The aim was to find the pressure at which the density of ZrTi2VSi4 (Pmm2) reached 5.6 g/cm³, within 0.1 g/cm³. Calculations with LDA in CP2K 2026.2 were used to answer this. The workflow allowed runs at 0, 4, 8 and 16 GPa and at no other settings.

Starting at 0 GPa, the calculated value was 5.0 g/cm³.

At this point the result was too low. It is known that pressure raises the density. The search therefore moved to 8 GPa, which gave 5.2 g/cm³.

The direction was right but the distance too short, so 16 GPa was tried next and gave 5.6 g/cm³.

With the result within the tolerance around the target of 5.6 g/cm³, the search was complete after three runs.